At which biaxial strain in the (0001) plane does the density of states near the Fermi level of TiMn2 (P6_3/mmc) reach 1.284 states/eV per atom, within 0.004 states/eV per atom? Calculations with PBEsol in VASP should answer this. Relaxation of the structures was done separately, with PBE. The choice is limited to -2.4, -1.2, 0, +1.2 and +2.4 %. Settings in between can't be run.

At 0 %, the result is 1.348 states/eV per atom. The value is above the target. To see which way the setting acts, we try +2.4 % and get 1.365 states/eV per atom. Since the last step led away from the target, the next run is at −1.2 %, on the opposite side. It gives 1.316 states/eV per atom. The linear estimate from the last two runs is about −3.6 %. The closest available setting is −2.4 %, and it gives 1.283 states/eV per atom. That matches 1.284 states/eV per atom within the tolerance, so no more runs are needed.

The table below lists every run so far, earliest first.

| strain (%) | DOS within 0.4 eV of the Fermi level (states/eV per atom) |
|---|---|
| 0 | 1.348 |
| 2.4 | 1.365 |
| −1.2 | 1.316 |
| −2.4 | 1.283 |